**Finding a crystal with a required maximum zone-centre phonon frequency without LO shift among crystals that contain gallium**

In this example we ask which of 15 crystals that contain gallium has a maximum zone-centre phonon frequency without LO shift of 694 cm⁻¹, within 20 cm⁻¹. The maximum zone-centre phonon frequency without LO shift is calculated for one candidate at a time, using GFN1-xTB in tblite 0.8.0.

The following table lists the known mean atomic mass of each crystal.

```
candidate	mean atomic mass (u)
Ga4InAs5 (Imm2)	76.8
AlGa6Sb2As5 (Cm)	76.0
Al2Ga2SbP3 (Amm2)	51.0
GaIn3P4 (R3m)	67.3
Ga2In2AsN3 (Pm)	60.8
YGa4InN6 (Cm)	47.2
Ga6SbAs5 (Cm)	76.2
BeGa2O4 (P2_1/m)	30.4
GaInP2 (P-4m2)	61.6
Al3Ga3P5N (Pmm2)	38.2
GaB5PN5 (P3m1)	18.7
Al2Ga6As7N (P3m1)	63.2
GaIn4AsP4 (R3m)	72.8
Ga2In5As6P (R3m)	85.3
Al6GaP7 (R3m)	32.0
```

For crystals that contain gallium, earlier results suggest a simple rule: where the mean atomic mass is higher, the maximum zone-centre phonon frequency without LO shift is mostly lower. We let this rule guide the search.

We begin with Ga4InAs5. Its maximum zone-centre phonon frequency without LO shift comes out as 243 cm⁻¹. This is too low, so we next choose a crystal with a lower mean atomic mass: Al3Ga3P5N, whose mean atomic mass is 38.2 u. It gives 426 cm⁻¹. We are below the target, so we look for a lower mean atomic mass. The choice falls on BeGa2O4, with 30.4 u, which gives 681 cm⁻¹. Since the value lies within the tolerance, this is the crystal we set out to find. In total the search required three runs.